## Finding a crystal with a chosen net spin moment per atom among crystals that contain manganese

Out of 11 crystals that contain manganese, we look for one with a net spin moment per atom of 1.48 μB, within 0.05 μB, and compute the net spin moment per atom one candidate at a time with rVV10 in VASP 6.6.1. We take the crystal structures as relaxed beforehand with PBEsol, and compute everything here on top of them. Here is the density of states near the Fermi level for each candidate, taken from earlier calculations.

```
candidate,structure,DOS within 0.2 eV of the Fermi level (states/eV per atom)
MnAl,P4/mmm,0.55
MnAl2Co,P4/mmm,0.65
BaMnAu2,P4/mmm,0.64
Mn2CdSi,P4/mmm,0.54
MnAl2Ir,P4/mmm,0.52
MnFe2Co3Ni2,Pmmm,1.08
MnFe2Co,Cmmm,1.38
MnCoPd2,C2/m,1.00
MnAlGe,P4/nmm,0.49
MnFe2Ni2Pt3,Pmmm,0.89
MnAl2Ni,P4/mmm,0.55
```

Here the density of states near the Fermi level helps us. For crystals that contain manganese, earlier results show that a higher density of states near the Fermi level mostly means a larger net spin moment per atom, so we pick candidates accordingly.

The first candidate is Mn2CdSi, which gives 1.09 μB. Since we're below the target, we try MnAl2Co, with its higher density of states near the Fermi level of 0.65 states/eV per atom. It gives 0.36 μB. With MnAl2Co, we move further from the target instead of closer. So density of states near the Fermi level doesn't decide everything, and we go on. Since we're below the target, we try MnFe2Co, with its higher density of states near the Fermi level of 1.38 states/eV per atom. It gives 1.70 μB. That lands too high. We choose MnCoPd2, which has a lower density of states near the Fermi level of 1.00 states/eV per atom, and get 1.50 μB. That is the one we want, so we stop the search after four runs.